Among 14 films with (11-20) faces, a crystal with a surface energy of 0.44 J/m² (tolerance 0.10 J/m²) is sought. Each candidate is calculated separately with r2SCAN in VASP. Values of mean nearest-neighbour distance for all candidates are available from earlier calculations and are given in the table.

<table>
<tr><th>candidate</th><th>crystal structure</th><th>film</th><th>mean nearest-neighbour distance (Å)</th></tr>
<tr><td>CdPbTeS(11-20)</td><td>R3m</td><td>4.2 Å</td><td>2.6267</td></tr>
<tr><td>VGe2B(11-20)</td><td>P3m1</td><td>7.2 Å</td><td>2.1116</td></tr>
<tr><td>MgCd2Te2Se(11-20)</td><td>P3m1</td><td>6.7 Å</td><td>2.6728</td></tr>
<tr><td>CaSi2(11-20)</td><td>R-3m</td><td>7.6 Å</td><td>2.5397</td></tr>
<tr><td>InNiAg(11-20)</td><td>P3m1</td><td>8.9 Å</td><td>2.6390</td></tr>
<tr><td>CuRhO2(11-20)</td><td>R-3m</td><td>7.7 Å</td><td>1.8722</td></tr>
<tr><td>Zr2CN(11-20)</td><td>R-3m</td><td>8.2 Å</td><td>2.2126</td></tr>
<tr><td>ZnHgSeS(11-20)</td><td>P3m1</td><td>6.1 Å</td><td>2.3620</td></tr>
<tr><td>Ti4CN3(11-20)</td><td>R-3m</td><td>4.5 Å</td><td>2.0593</td></tr>
<tr><td>Al5As3P2(11-20)</td><td>R3m</td><td>4.0 Å</td><td>2.3358</td></tr>
<tr><td>Nb2CS(11-20)</td><td>P6_3/mmc</td><td>6.5 Å</td><td>2.2347</td></tr>
<tr><td>Ga5Sb2As2P(11-20)</td><td>R3m</td><td>6.2 Å</td><td>2.4744</td></tr>
<tr><td>NaTaN2(11-20)</td><td>R-3m</td><td>9.3 Å</td><td>2.0824</td></tr>
<tr><td>InAs(11-20)</td><td>wurtzite</td><td>4.3 Å</td><td>2.5867</td></tr>
</table>

In earlier results for films with (11-20) faces, crystals with a larger mean nearest-neighbour distance mostly had a lower surface energy, and this is used to direct the search.

The search begins with CdPbTeS(11-20), which gives 0.15 J/m². Below target. Selecting a smaller mean nearest-neighbour distance: CaSi2(11-20), mean nearest-neighbour distance 2.5397 Å, result 1.20 J/m². Assuming a linear relation between the last two points gives 2.6027 Å. The remaining candidate closest to this in mean nearest-neighbour distance is InAs(11-20) (2.5867 Å). Its value is 0.44 J/m². This crystal is the one sought, and the search ends.